Which of 10 crystals of three elements reaches a minimum direct gap of 2.73 eV, within 0.06 eV? Candidates are calculated one after another with MS2 in GPAW. The mean nearest-neighbour distance of each candidate is known from earlier calculations and is listed below.

```
candidate	structure	mean nearest-neighbour distance (Å)
HfGeO4	P-4m2	1.947
Si5Ge3Sn4	Cm	2.472
NbRhSi	half-Heusler	2.540
Ca3GeO	Pm-3m	2.556
CuAgCl2	R3m	2.358
Ge2TeSe	R-3m	2.835
Ag2SiF6	Fm-3m	1.937
AuSbS2	P3m1	2.446
TiPdGe	half-Heusler	2.553
HfSnO3	cubic perovskite	2.227
```

Among crystals of three elements, a larger mean nearest-neighbour distance has mostly gone with a smaller minimum direct gap in earlier results. The search uses this to choose candidates.

HfSnO3 is calculated first and gives 1.74 eV.

To raise the value, Ag2SiF6 (mean nearest-neighbour distance 1.937 Å, so smaller) is tried: 2.76 eV.

The result lies within the tolerance, so the search stops at this crystal.